Calculations with r2SCAN+rVV10 in VASP are used to find the strain along [110] under uniaxial stress at which the density of states near the Fermi level of ZrHfCo4Si4 (P4/mmm) comes to 0.446 states/eV per atom, to within 0.006 states/eV per atom. Prior to these calculations, the structures had been relaxed with r2SCAN. Calculations are available only at 0, +1.2, +2.4 and +3.6 %.

Starting at +2.4 %, the calculation gives 0.515 states/eV per atom. The value lies above the target, but with only one point the direction in which to proceed is undetermined. A run at 0 % gives 0.447 states/eV per atom. This is within the tolerance of the target, and the search ends here.